Tuning the mean nearest-neighbour distance of ZnS (zinc blende) by pressure

The aim is to find the pressure that gives ZnS (zinc blende) a mean nearest-neighbour distance of 2.298 Å, to within 0.003 Å. Runs with WC in GPAW settle the question. Runs are available only at the following settings: 0, 1.5, 3, 4.5 and 6 GPa.

The first run, at 0 GPa, gives 2.318 Å. At this point the value is too high. We know that pressure usually brings the atoms closer together. Following that, the next choice is 1.5 GPa, and the result is 2.304 Å.

That moved in the right direction, though not far enough. The next run, at 3 GPa, gives 2.291 Å. Between 1.5 GPa and 3 GPa there is no available setting, and neither of them comes within the tolerance of the target. The target, 2.298 Å, still lies between their two results. The closer of the pair is 1.5 GPa, at 2.304 Å, and a straight-line estimate places the target at about 2.2 GPa.